The ionisation energy as a criterion for choosing among films with (001) faces

This section searches 9 films with (001) faces for an ionisation energy of 6.904 eV, with a tolerance of 0.100 eV. The calculations use SCAN in VASP and proceed candidate by candidate. The calculations start from structures relaxed with another method, PBEsol. Previous calculations supply the band gap for all candidates. They are listed below.

| candidate | crystal structure | film | band gap (eV) |
|---|---|---|---|
| Zn2Te3O8(001) | C2/c | 17.3 Å | 3.649 |
| MgTa2O6(001) | P4_2/mnm | 18.4 Å | 3.051 |
| InI(001) | Cmcm | 14.1 Å | 1.855 |
| TaAlO4(001) | – | 10 Å, O at the surface | 3.408 |
| TaAlTeO3(001) | – | 10 Å, Te at the surface | 0.232 |
| NaCl(001) | rock salt | 8.4 Å | 5.892 |
| PtP2(001) | Pa-3 | 11.4 Å | 0.358 |
| TaAlSeO3(001) | – | 10 Å, Se at the surface | 1.429 |
| LuVO4(001) | I4_1/a | 11.0 Å | 2.850 |

Earlier work on films with (001) faces shows a common tendency. Those with the larger band gap mostly also have the higher ionisation energy. The next candidate is chosen with this in mind. The search starts with TaAlTeO3(001). The result is 4.563 eV. Too low a result points to a crystal with a larger band gap. The choice is Zn2Te3O8(001), with 3.649 eV. It yields 6.127 eV. The last two results define a straight line. It reaches the target at a band gap of roughly 5.347 eV, so NaCl(001), at 5.892 eV, is next. Its value is 7.059 eV. The rule that guided the search, together with the results obtained, points to a band gap between 3.649 eV and 5.892 eV. No candidate that remains untried has a band gap in this range. The search therefore ends here without a result. Of the crystals computed, NaCl(001) came closest, with 7.059 eV.